The aim is to find, among 14 films with (110) faces, a crystal whose electron affinity is 4.192 eV to within 0.100 eV. The electron affinity was computed with HSE06@PBE in GPAW, one candidate at a time. We did not relax the structures again. They had already been relaxed with PBEsol. From earlier calculations, the band gap of each candidate is known. We list these values here.

| candidate | crystal structure | film | band gap (eV) |
|---|---|---|---|
| RuS2(110) | Pa-3 | 7.9 Å | 0.6 |
| ZnCdTe2(110) | I-42d | 6.7 Å | 2.3 |
| Ga3AsP2(110) | Cmc2_1 | 3.8 Å | 2.9 |
| TlBr(110) | rock salt | 4.6 Å | 4.2 |
| Si(110) | diamond | 9.6 Å, H-capped | 1.7 |
| RbCl(110) | CsCl type | 13.7 Å | 5.6 |
| CsTlICl(110) | P4mm | 6.8 Å | 4.0 |
| SnSeS(110) | Imma | 8.0 Å | 1.5 |
| ZnTe(110) | zinc blende | 19.3 Å | 2.5 |
| Si2N2O(110) | Cmc2_1 | 18.8 Å | 5.3 |
| SnSiO4(110) | C222_1 | 5.1 Å | 4.4 |
| Mg2P2O7(110) | C2/m | 15.0 Å | 6.8 |
| GaP(110) | – | 10 Å, P at the surface | 1.6 |
| MgSiP2(110) | I-42d | 8.1 Å | 1.8 |

Earlier results for films with (110) faces show that those with a larger band gap mostly have a smaller electron affinity. We use this to guide the choice of candidates.

For the first candidate, MgSiP2(110), the calculation yields an electron affinity of 4.038 eV.

The result falls short of the target, which points to a crystal with a smaller band gap. For GaP(110), with 1.6 eV, the value is 4.174 eV.

With 4.174 eV, the result for GaP(110) is within the tolerance, and the search ends after two runs.